In this part I wanted to find out which of 11 crystals that contain titanium has a formation energy of -0.76 eV/atom, within 0.09 eV/atom. I calculated the formation energy for one candidate at a time with SevenNet-0 in SevenNet 0.13.0. From earlier calculations, I already knew the mean nearest-neighbour distance of each candidate. These values are listed here:

| candidate | structure | mean nearest-neighbour distance (Å) |
|---|---|---|
| ZrTi2SiO8 | P-1 | 1.881 |
| HfTiCO | R3m | 2.190 |
| Ti3Co2NiSi2Ge | Pm | 2.424 |
| Ti5Cr2N7 | C2/m | 2.043 |
| TiNbCrN3 | P3m1 | 2.123 |
| HfTiO | P2/m | 2.186 |
| Zr2TiSn3O9 | Amm2 | 2.018 |
| TiW2N3 | P-6m2 | 2.183 |
| HfTiCu3 | P4mm | 2.632 |
| ThTi2O6 | C2/m | 1.953 |
| HfTiTaNbO8 | P-1 | 2.026 |

Among crystals that contain titanium, a larger mean nearest-neighbour distance mostly goes with a higher formation energy, according to earlier results. This helped me decide which candidate to try.

I started with Ti5Cr2N7, which gave -1.38 eV/atom. The value was too low. I therefore picked TiW2N3, with a larger mean nearest-neighbour distance of 2.183 Å, and got -0.71 eV/atom. I found that TiW2N3 reaches -0.71 eV/atom, which meets the target, so the search ended here after two runs.